Matching a required minimum direct gap within crystals of three elements

Which of 17 crystals of three elements has a minimum direct gap of 3.4 eV within 0.1 eV? Candidates are calculated one at a time with revTPSS in VASP 6.6.1.

Candidate volumes per atom from earlier calculations are tabulated below.

```
candidate,volume per atom (Å³)
Na3TaS4 (I-43m),22.75
SrTiO3 (I4/mcm),12.11
NaBiS2 (R-3m),23.91
Si3SnC4 (P3m1),11.70
Na3SbS4 (I-43m),22.99
SrTiO3 (P6_3/mmc),12.52
NbTl3Se4 (I-43m),30.54
LaScO3 (cubic perovskite),13.42
TiSi3Ge4 (P-43m),22.57
ScBO3 (R-3c),10.20
BSbO4 (P3_121),11.53
Al2SbAs (P-4m2),26.12
SrZn2N2 (P-3m1),13.46
Rb3NbO8 (I-42m),17.44
Si3SnO8 (C2/m),8.91
MgHg3Te4 (P-43m),35.18
Mg2ZnO3 (P-3m1),9.55
```

For crystals of three elements, earlier results show that those with a larger volume per atom mostly have a smaller minimum direct gap. The next candidate is chosen on this basis.

Candidate 1: Na3SbS4. Result: 2.1 eV.

The last value is too low. Moving to a smaller volume per atom, the next candidate is SrZn2N2, with 13.46 Å³. It gives 0.4 eV.

The rule of thumb fails for SrZn2N2, whose result moved away from the target. The volume per atom is not the sole influence. Further candidates follow. To raise the value, a crystal with a smaller volume per atom is taken: Si3SnO8, at 8.91 Å³. Its result is 3.4 eV.

This crystal is the one sought. The search is complete.